Search over biaxial strain in the (001) plane for a chosen band gap of TaNbO5 (Pm)

The task is to find the biaxial strain in the (001) plane at which the band gap of TaNbO5 (Pm) reaches 1.93 eV, within 0.03 eV. Each run is a PBEsol calculation in SIESTA. Only the settings -1.5, -0.75, 0, +0.75 and +1.5 % are supported for runs.

The initial run is made at -0.75 % and gives 1.81 eV. The value is below the target, and the direction is not yet known. A second run is made at 0 %, giving 1.53 eV. The last step went the wrong way. The next run is at -1.5 %, on the other side, and gives 1.93 eV. This is within the tolerance of the target, and the search ends after three runs.